The volume per atom of Mg2TeS (P4/mmm) was to be brought to 20.6 Å³, within 0.1 Å³, by choice of the pressure. The runs used PBEsol in VASP. The set of settings was fixed in advance at 0, 2, 4 and 8 GPa, so runs could be made at these values only.

At 0 GPa, the first run gave 21.8 Å³. With the value so far too high, the search moved to the side indicated by the physics, because pressure lowers the volume per atom. The run at 2 GPa gave 21.2 Å³. A linear estimate from the last two runs put the target at about 4.0 GPa. The run was made at 4 GPa, the nearest available, and gave 20.6 Å³. That met the target of 20.6 Å³ within the tolerance, so the search stopped.